Among 8 crystals of the NiAs type, we look for a Fermi velocity of 4.39 ×10⁵ m/s, allowing 0.08 ×10⁵ m/s. Candidates are calculated one after another with PBE in SIESTA 5.4.2. All structures had been relaxed with PBEsol before these calculations. For all candidates, the mean atomic mass is known in advance:

```
candidate  mean atomic mass (u)
NiSb                         90
NiTe                         93
ScTe                         86
MnP                          43
MnAs                         65
MnSb                         88
HfN                          96
TiO                          32
```

In earlier results for crystals of the NiAs type, candidates with a higher mean atomic mass were mostly those with a higher Fermi velocity. This informs which one we try next.

1. NiSb comes first, and its Fermi velocity is 6.38 ×10⁵ m/s.
2. The result is above the target. Next is MnAs, with a lower mean atomic mass of 65 u, giving 3.37 ×10⁵ m/s.
3. The value is too low, and ScTe, having a higher mean atomic mass of 86 u, is therefore examined. It gives 3.55 ×10⁵ m/s.
4. The result is below the target. Next is MnSb, with a higher mean atomic mass of 88 u, giving 3.69 ×10⁵ m/s.

The search closes here with no crystal found. Based on the results and the search rule, the wanted crystal should have a mean atomic mass between 88 u and 90 u. No remaining candidate lies there, and the nearest value came from MnSb, with 3.69 ×10⁵ m/s.